Search over 12 crystals of space group Pmn2_1 that contain antimony for a mean nearest-neighbour distance of 2.680 Å, to within 0.010 Å. Calculations: MACE-MPA-0 in MACE, one crystal at a time. Before starting, the mean atomic mass of each crystal is available, as follows.

```
candidate   mean atomic mass (u)
AlCu2Sb                    68.96
GaInSb2                   107.02
InCoAgSb                  100.85
AlInSbAs                   84.62
Ga6BiSbAs4                 87.40
InNi2Sb                    88.49
GaCoAgSb                   89.57
AlCo2Sb                    66.65
Li3SbO4                    25.82
CuAgSb2S4                  67.90
GaAlSb2                    85.06
CuAgSb2Se4                 91.35
```

Guide for the search: among crystals of space group Pmn2_1 that contain antimony, the mean atomic mass and the mean nearest-neighbour distance have mostly risen together in earlier results, a higher mean atomic mass going with a larger mean nearest-neighbour distance. For AlCu2Sb, taken first, the calculated mean nearest-neighbour distance is 2.530 Å. Since the last result is too low, tried GaAlSb2 (a higher mean atomic mass, 85.06 u) and got 2.681 Å. This is the crystal sought (target 2.680 Å). Search stopped after two runs.